Among 15 crystals of space group R-3m, a crystal with a transverse speed of sound of 2.09 km/s ± 0.10 km/s is sought. Candidates are calculated one after another using SevenNet 0.13.0 at the SevenNet-l3i5+D3(BJ) level.

The candidates and their previously known mean atomic masses are as follows.

```
candidate	mean atomic mass (u)
Si5PbN8	32.83
Sc4InN5	36.47
Zn2AlIn3O8	45.01
NaSbSe2	75.67
Sc2Te3	94.54
Y4HfTi3O14	40.99
Cs3RbO2	86.03
Sc5Al3N8	26.11
NaN3	16.25
YSc4N5	33.88
Sc8AlGaN10	29.82
Cs2CdS2O6	48.94
NaBiSe2	97.48
ScAuO2	68.48
Y4Hf3TiO14	52.86
```

Among crystals of space group R-3m, a higher mean atomic mass has mostly been found together with a lower transverse speed of sound in earlier results, and the search is guided accordingly. A first calculation for Cs3RbO2 gave a transverse speed of sound of 1.02 km/s. As the last result is too low, ScAuO2, with a lower mean atomic mass (68.48 u), was calculated next and gave 2.04 km/s. This is within the tolerance of the target, so this crystal is the one sought, and the search was ended after two runs.